### Search over pressure for a specified lattice parameter a of Sr2TiPbO6 (P4/mmm)

We require the pressure that brings the lattice parameter a of Sr2TiPbO6 (P4/mmm) to 5.720 Å (tolerance 0.004 Å). Runs were made with UPET 0.3.1 at the PET-OMAD-S level. Only the settings 0, 2.5, 5 and 7.5 GPa are available for calculation.

A first calculation at 5 GPa yields 5.663 Å.

It is known that pressure usually shortens the lattice parameters. As the present value is too low, the next run uses 0 GPa, which returns 5.721 Å.

The result is within tolerance of the target of 5.720 Å, and the search closes here.

An interpolation between the results places an exact 5.720 Å at about 0.09 GPa.